A crystal with a maximum atomic spin moment of 3.1 μB, within 0.1 μB, was searched for among 10 crystals that contain platinum. To this end, the maximum atomic spin moment was computed with the unnamed plane-wave code, using PBE, for one candidate at a time. Below, the mean nearest-neighbour distance known from earlier calculations is tabulated for each of the candidates.

| candidate | structure | mean nearest-neighbour distance (Å) |
|---|---|---|
| K4CrPtF12 | R-3m | 2.143 |
| Cs4CrPtF12 | R-3m | 2.212 |
| Ni12PdPt2 | C2/m | 2.493 |
| CrPtAs | P-62m | 2.519 |
| Mn3Co3Pt2 | P4mm | 2.576 |
| Fe3NiPt | P2/m | 2.518 |
| FePt2 | I4/mmm | 2.663 |
| Co2PdPt | Pmmm | 2.653 |
| Co2PtO4 | Imma | 2.000 |
| Mn2PdPt | Pmmm | 2.713 |

Candidates were selected with the help of earlier results for crystals that contain platinum, which show that a larger mean nearest-neighbour distance mostly coincides with a larger maximum atomic spin moment. The first candidate was K4CrPtF12, for which a maximum atomic spin moment of 1.6 μB was obtained. A crystal with a larger mean nearest-neighbour distance was required, since the result was too low. For CrPtAs, with 2.519 Å, the calculation yielded 3.1 μB. This crystal matches the target of 3.1 μB within the tolerance and was accordingly taken as the result of the search.